Aim of this series: the pressure giving HgGeO3 (R32) a lattice parameter c of 13.032 Å within 0.020 Å, found from runs with PBEsol in VASP. The runs were limited to 0, 3, 6 and 12 GPa. No other settings were possible.

First run at 6 GPa: 13.230 Å. So far the result was too high. It is known that pressure usually shortens the lattice parameters. On that basis 12 GPa was chosen next. It gave 13.027 Å. The result lay within the tolerance, so the search stopped there. By interpolation between the runs, the setting for exactly 13.032 Å was about 11.85 GPa.